### Finding the shear strain between [0001] and [11-20] that gives Al4C3 (R-3m) its target band gap

We want the shear strain between [0001] and [11-20] at which the band gap of Al4C3 (R-3m) comes to 1.332 eV, give or take 0.010 eV. Calculations with LDA in CP2K 2026.2 should tell us. Keep in mind that the calculations can only be done at 0, +1.8, +3.6 and +5.4 %.

At 0 %, the first result is 1.404 eV. Too high at the very first setting, which was already at the edge of the range. So the search can only continue on one side, and +3.6 % is the next stop. It returns 1.313 eV. We now have the target bracketed by 0 % and +3.6 %. Next is +1.8 %, between them, giving 1.363 eV. Neither +1.8 % nor +3.6 % gets within the tolerance, although the target of 1.332 eV lies between their results. The closer of the two is +3.6 % (1.313 eV). Drawing a straight line between them, the target would be reached at roughly +2.9 %.